Search for the strain along [111] under uniaxial stress that gives Si (diamond) a target mean nearest-neighbour distance

At which strain along [111] under uniaxial stress does Si (diamond) have a mean nearest-neighbour distance of 2.3691 Å? A deviation of up to 0.0007 Å is accepted. The search uses PBE calculations run in Quantum ESPRESSO 7.5. Calculations can be performed at -0.8, 0, +0.8 and +1.6 % and at no other setting.

The search starts at 0 %. The result is 2.3676 Å. The current value is too low. It is known that stretching a crystal usually moves its atoms apart. The next setting is chosen on that basis. The run uses +1.6 %. It gives 2.3711 Å. The last two results define a straight line. It meets the target near +0.69 %. The next run is at +0.8 %, the nearest available setting, and gives 2.3693 Å. This matches the target of 2.3691 Å closely enough. The search ends.